Among 8 films with (110) faces, we search for one with an ionisation energy of 5.1 eV within 0.1 eV. Candidates are computed one by one using PBEsol+D3 in SIESTA. Crystal structures were relaxed beforehand with PBEsol. As a starting point, the table below gives the band gap of each candidate from earlier calculations.

| candidate | crystal structure | film | band gap (eV) |
|---|---|---|---|
| GaSb(110) | – | 9 Å, Sb at the surface | 0.6 |
| SiC(110) | zinc blende | 9.3 Å, H-capped | 1.9 |
| InAgS2(110) | I-42d | 4.1 Å | 2.2 |
| NaLiAl2Se4(110) | C222_1 | 13.2 Å | 2.5 |
| Ga2SbAs(110) | – | 9 Å, As at the surface | 0.7 |
| Ga2BiSb(110) | – | 9 Å, Bi at the surface | 0.4 |
| GaN(110) | zinc blende | 11.1 Å | 1.6 |
| Ga2SbP(110) | – | 9 Å, P at the surface | 0.4 |

The choice of candidates relies on a trend from earlier results for films with (110) faces: a larger band gap mostly goes with a higher ionisation energy. First in line is Ga2BiSb(110), with an ionisation energy of 3.9 eV. Since the value is too low, SiC(110) is tried next, having a larger band gap of 1.9 eV. It yields 5.1 eV. Since this agrees with the target of 5.1 eV, the search ends with this crystal.